### Finding the strain along [11-20] under uniaxial stress that gives WMo3S8 (P-6m2) its target uniaxial stress

At which strain along [11-20] under uniaxial stress does the uniaxial stress of WMo3S8 (P-6m2) hit 2.165 GPa, within 0.300 GPa? We find out by running PBE+D3(BJ) calculations in GPAW. For this study, runs are limited to -1.5, -0.75, +0.75 and +1.5 %, with nothing in between.

We start at -0.75 % and get -1.725 GPa. So far the result is too low. We know that more stretching needs more tensile stress, so that points to +1.5 % as the next setting. It gives 3.143 GPa. The straight line through the two most recent runs hits the target around +1.05 %. At +0.75 %, the nearest available setting, we get 1.620 GPa. No setting hits the target. The target of 2.165 GPa falls between the results for +0.75 % and +1.5 %, but neither lands within the tolerance. The closest is +0.75 %, at 1.620 GPa. A straight line between the two puts the target at roughly +1.02 %.